For HfO2 (P4_2/nmc), an electronic permittivity of 4.95 is targeted, with a tolerance of 0.10. The share of Hf replaced by Ti is varied, and each setting is calculated with PBE in VASP. The calculations are available only at the following settings: 0, 25, 50, 75 and 100 %.

Starting at 25 %, the calculation returns 5.36.

Since the value is too high and one run gives no direction, the next run is at 75 %. It yields 6.96.

The search must go the other way. The run at 0 % gives 5.02.

The result meets the target of 4.95 within the tolerance. No further run is needed, and the search ends after three runs.

The complete set of runs is given below in the order of execution.

```json
[
  {"share replaced (%)": 25, "electronic relative permittivity": 5.36},
  {"share replaced (%)": 75, "electronic relative permittivity": 6.96},
  {"share replaced (%)": 0, "electronic relative permittivity": 5.02}
]
```